The aim is a mean nearest-neighbour distance of 2.7074 Å (tolerance 0.0005 Å) for GaInSb2 (P-4m2), to be reached by varying the strain along [100] under uniaxial stress. Calculations use PBEsol in VASP. No setting other than -1.6, -0.8, 0, +0.8 and +1.6 % can be sampled.

A first calculation at 0 % returns 2.7065 Å.

+0.8 % is chosen next because the value is too low and stretching a crystal usually moves its atoms apart. This run gives 2.7089 Å.

Neither 0 % nor +0.8 %, which are neighbours in the set of available settings, reaches the target of 2.7074 Å within the tolerance, although their results lie on opposite sides of it. 0 % gives the closest value, 2.7065 Å. A linear estimate places the target at roughly +0.30 %.